A crystal with the wanted Fermi velocity among crystals that contain iron

To find which of 12 crystals that contain iron reaches a Fermi velocity of 5.109 ×10⁵ m/s (within 0.060 ×10⁵ m/s), I calculated candidates one after the other using RPBE in SIESTA 5.4.2. Relaxation of the structures was done earlier, with PBE.

Each candidate's mean atomic mass was known in advance:

| candidate | structure | mean atomic mass (u) |
|---|---|---|
| Fe2CoPt | R3m | 91.43 |
| Fe2CoNi | R3m | 57.33 |
| FeCo | Cmmm | 57.39 |
| FeRh | CsCl type | 79.38 |
| Fe2CoNi | Pmmm | 57.33 |
| MnFePt2 | I-4m2 | 125.24 |
| Fe2CoPd | P4/mmm | 69.26 |
| FeCoNi | Imm2 | 57.82 |
| Fe2NiPt | P2/m | 91.37 |
| Fe2CoPd | R3m | 69.26 |
| FePt | P4/mmm | 125.46 |
| FeCo2Ni | Pmm2 | 58.10 |

Among crystals that contain iron, a higher mean atomic mass has mostly gone with a higher Fermi velocity in earlier results. That steered which candidate I picked next. I started with MnFePt2, which gave 3.472 ×10⁵ m/s. To bring the value up, I chose FePt, with a higher mean atomic mass of 125.46 u, and it gave 5.092 ×10⁵ m/s. Since this is within the tolerance, this crystal is the answer, found after two runs.